We look for a crystal among 14 crystals of two elements whose density is 3.769 g/cm³, to within 0.300 g/cm³. Candidates are calculated one by one with MACE-MPA-0 in MACE. The mean atomic mass of each candidate is already known and is listed below.

```
candidate	mean atomic mass (u)
Li5Sn2 (R-3m)	39
MgSe (rock salt)	52
Al5Rh (Amm2)	40
Cd2Bi (P-6m2)	145
NbO2 (fluorite)	42
Sn5Te4 (I4/mmm)	123
In4C3 (R-3m)	71
NiCu3 (Pmmm)	62
NiRu (R-3m)	80
Mo3P (I-42m)	80
PbS2 (Fd-3m)	90
CoPd (WC type)	83
IrSi (P2_13)	110
CoRu5 (P-3m1)	94
```

Among crystals of two elements, a higher mean atomic mass has mostly gone with a higher density in earlier results. We use this to pick the next candidate.

We start with In4C3. Its density is 6.777 g/cm³.

The result lies above the target, so the search moves to a lower mean atomic mass. Al5Rh, at 40 u, gives 4.374 g/cm³.

Since the result exceeds the target, the next choice is Li5Sn2, whose mean atomic mass of 39 u is lower. It yields 3.576 g/cm³.

This crystal meets the target of 3.769 g/cm³, and the search stops after three runs.